# Finding the pressure that gives ZnSiN2 (Pna2_1) the wanted lattice parameter a

I want to know at which pressure the lattice parameter a of ZnSiN2 (Pna2_1) comes to 5.0635 Å, within 0.0070 Å. To find out, I run LDA calculations in SIESTA. The settings at which I am able to carry out runs are 0, 5, 10, 15 and 20 GPa.

My first run is at 0 GPa. The result is 5.2025 Å. My result is too high at this point. Since pressure usually shortens the lattice parameters, the next setting should be 10 GPa. It gives 5.1284 Å. If I draw a straight line through the last two results, it meets the target near 18.8 GPa. I run the closest available setting, 20 GPa, and obtain 5.0648 Å. That is close enough to the target of 5.0635 Å, and I stop after three runs.

The following table gives all of these runs in the order in which I made them.

| pressure (GPa) | a (Å) |
|---|---|
| 0 | 5.2025 |
| 10 | 5.1284 |
| 20 | 5.0648 |